**Finding a chosen surface energy among films that contain gallium**

Question: which of 16 films that contain gallium has a surface energy of 0.84 J/m², within 0.06 J/m²? The surface energy is calculated for one candidate at a time, with r2SCAN in the unnamed plane-wave code.

The table below gives the mean nearest-neighbour distance of the candidates as found in earlier calculations.

| candidate | crystal structure | film | mean nearest-neighbour distance (Å) |
|---|---|---|---|
| GaNi7P2(100) | I4/mmm | 7.2 Å | 2.23 |
| AlGaTeO6(100) | P-42_1m | 4.6 Å | 1.80 |
| Sc3GaIn2N6(100) | C2/m | 4.8 Å | 2.12 |
| GaIn4Bi3As2(100) | I-4m2 | 9.2 Å | 2.73 |
| GaInAg2Se4(100) | I-4 | 15.0 Å | 2.47 |
| Al2Ga2AsP3(010) | Cm | 7.9 Å | 2.34 |
| Al2GaP3(11-20) | P3m1 | 5.8 Å | 2.33 |
| ScGaN2(10-10) | R-3m | 3.6 Å | 1.96 |
| Ga2GeTe(110) | I-42d | 4.2 Å | 2.48 |
| AlGa3As2P2(010) | Cm | 3.9 Å | 2.32 |
| AlGaIn4As6(010) | Cm | 6.3 Å | 2.54 |
| Ga2AgAsSe2(100) | I-4m2 | 4.0 Å | 2.38 |
| Al2Ga3SbP4(11-20) | R3m | 5.9 Å | 2.37 |
| GaAlAs2(110) | I-42d | 6.0 Å | 2.44 |
| Ga5AsP3N(100) | Imm2 | 3.8 Å | 2.18 |
| ZnGaCuIr(100) | I-4m2 | 9.5 Å | 2.54 |

Choice of candidate uses a trend from earlier results: among films that contain gallium, those with a larger mean nearest-neighbour distance mostly have a lower surface energy.

For Al2Ga2AsP3(010), taken first, the surface energy is 0.91 J/m². Since the value is too high, a crystal with a larger mean nearest-neighbour distance is chosen next. This is Al2Ga3SbP4(11-20), with 2.37 Å, and it gives 0.83 J/m². Close enough to 0.84 J/m², so this crystal is the answer. Stopped after two runs.